Crystals that contain lithium: screening by minimum direct gap

Goal: which of 12 crystals that contain lithium has a minimum direct gap of 4.0 eV, within 0.1 eV? Minimum direct gap calculated one candidate at a time, with LDA in FLEUR MaX-R8.1. Before these runs, all structures were relaxed with PBE.

Candidates and their mean atomic mass, known in advance:

| candidate | mean atomic mass (u) |
|---|---|
| LiGaO2 (P6_3/mmc) | 27.2 |
| Li4TiO4 (Cmcm) | 15.5 |
| Li2PdO2 (Immm) | 30.5 |
| Li2TaNbO6 (R-3) | 38.4 |
| Li2TaNbO6 (P4/m) | 38.4 |
| Li2ZrN2 (P-3m1) | 26.6 |
| LiTa2AgO6 (Cmmm) | 57.3 |
| Li5TaO5 (C2/m) | 26.9 |
| LiAsO2 (R-3m) | 28.5 |
| LiMgH3 (R3c) | 6.9 |
| Li2TaSbO6 (R3) | 41.3 |
| LiScO2 (P-6m2) | 21.0 |

We pick using a trend seen before in crystals that contain lithium. Those with a higher mean atomic mass mostly have a smaller minimum direct gap. The trend is not assumed beyond crystals that contain lithium.

Run 1 is Li2ZrN2. Its minimum direct gap comes out at 2.3 eV. Under target, so lower mean atomic mass next. Candidate LiMgH3, mean atomic mass 6.9 u. Result: 4.0 eV. That matches the target of 4.0 eV. This is the crystal we looked for.